The question is what pressure brings the change in volume per atom of SrRuO3 (cubic perovskite) to -5.23 %, give or take 0.20 %. It is settled by PBE calculations in the unnamed code. Runs are possible only at 2.5, 5, 7.5 and 10 GPa.

The first run, at 7.5 GPa, gives -4.08 %. The value is above the target. With only one run the direction is unclear, so 5 GPa is tried next, giving -2.84 %. Drawing a straight line through the last two results puts the target near 9.8 GPa. At 10 GPa, the nearest available, the value is -5.23 %. That is within the tolerance, so the search ends here.